Which pressure gives Ba2SrSi6N2O12 (P3) a density of 4.260 g/cm³, within 0.030 g/cm³? Runs with r2SCAN in VASP are used to find it. Runs are available only at 0, 3, 6 and 12 GPa.

Run one is at 0 GPa and gives 4.031 g/cm³.

The last result was too low. The next setting was chosen on the side indicated by a known effect. That effect is that pressure raises the density. With 6 GPa, the value is 4.317 g/cm³.

Since the target is between the results at 0 GPa and 6 GPa, the next run is at 3 GPa. It gives 4.184 g/cm³.

The result for 3 GPa lies on one side of 4.260 g/cm³, and the result for 6 GPa lies on the other. No setting lies between 3 GPa and 6 GPa. Neither result is close enough. The nearer result belongs to 6 GPa and is 4.317 g/cm³. A linear estimate for the target setting is about 4.7 GPa.